The bulk modulus across crystals of space group Pm and the search for a target value

The task is to find, among 12 crystals of space group Pm, a crystal whose bulk modulus is 214.39 GPa within 8.00 GPa. The calculations use PBEsol in VASP 6.6.1. They are done one candidate at a time.

The following table lists the volume per atom of the candidates. All values come from earlier calculations.

| candidate | volume per atom (Å³) |
|---|---|
| Al6As5P | 22.487 |
| ZrHfGeSnO8 | 11.684 |
| Al3InS4 | 21.013 |
| MgZn2CdS4 | 21.360 |
| B4PN3 | 7.264 |
| LaScBr4Cl2 | 28.938 |
| Ca2Br3Cl | 30.790 |
| AlGa2BP3N | 15.524 |
| Cd3HgSeS3 | 25.810 |
| GaAl3N4 | 10.688 |
| Al2In2Sb3As | 30.129 |
| ZnHg3Se2S2 | 25.508 |

Among crystals of space group Pm, a larger volume per atom mostly goes with a lower bulk modulus. Earlier results show this. It guides which candidate to try next.

We start with ZnHg3Se2S2. The result is 58.49 GPa. We are below the target. We pick a crystal with a smaller volume per atom. That is ZrHfGeSnO8, with 11.684 Å³, and it gives 213.67 GPa. This is the crystal we wanted. No further candidates are needed.